# Ge3N4 (Fd-3m): adjusting biaxial strain in the (001) plane to reach a chosen maximum zone-centre phonon frequency without LO shift

We determine the biaxial strain in the (001) plane for which the maximum zone-centre phonon frequency without LO shift of Ge3N4 (Fd-3m) equals 868 cm⁻¹ within 2 cm⁻¹, and we do so by running PET-MAD-S 1.6 calculations in UPET 0.3.1. The calculations are possible at -1.5, -0.75, 0, +0.75 and +1.5 % and at no other setting.

We start at 0 % and obtain 846 cm⁻¹. The value lies below the target. Since a single run does not tell us the direction, we try -0.75 % next and obtain 858 cm⁻¹. From a linear estimate based on the last two runs, we expect the target near -1.38 %. We run at -1.5 %, the closest available setting, and obtain 869 cm⁻¹. The search stops here, with three runs in total, because this value matches 868 cm⁻¹ closely enough.